I want the maximum atomic spin moment of MnFe7 (P2/m) to come to 2.308 μB, within 0.004 μB, and I search for the biaxial strain in the (001) plane that achieves this with PBE calculations in VASP. Keep in mind that the calculations cover just 0, +1, +2 and +3 %. Values in between were not computed.

I start at +2 % and get 2.365 μB. Since the result is too high and one run shows no direction, I add a run at 0 %. It gives 2.307 μB. That is close enough to 2.308 μB, and the search ends.